### Setting the minimum optical phonon frequency of LiCl (rock salt) by varying the biaxial strain in the (110) plane

The minimum optical phonon frequency of LiCl (rock salt) depends on the biaxial strain in the (110) plane. Runs with PBEsol in VASP are used to find where it comes to 164.30 cm⁻¹, within 2.00 cm⁻¹. Runs can only be done at -2, -1, +1 and +2 %. Nothing in between is available.

Starting at +1 %, the calculation returns 186.68 cm⁻¹.
The value is above the target. To find the direction, a second run is made at +2 %, giving 164.13 cm⁻¹.
This lies within the tolerance, and the search ends.
An exact value of 164.30 cm⁻¹ would lie at about +1.99 %, by interpolation between runs.